**Dependence of the static permittivity of NaLiO (P4/nmm) on biaxial strain in the (001) plane**

A target static permittivity of 8.96, with a tolerance of 0.06, is set for NaLiO (P4/nmm). The required biaxial strain in the (001) plane is located by calculations with PBEsol in Quantum ESPRESSO. Calculations can be carried out at -2.4, -1.6, -0.8 and 0 % and at no other settings.

A value of 10.16 results from the initial run at 0 %. The first run was made at one end of the available settings, and its value was too high. Only settings on one side remain, so -1.6 % was run next. It gave 9.32. A linear estimate from the last two runs places the target at about -2.29 %. The run is made at -2.4 %, the nearest available setting, and gives 8.96. This lies within the tolerance of the target, and the search is stopped here.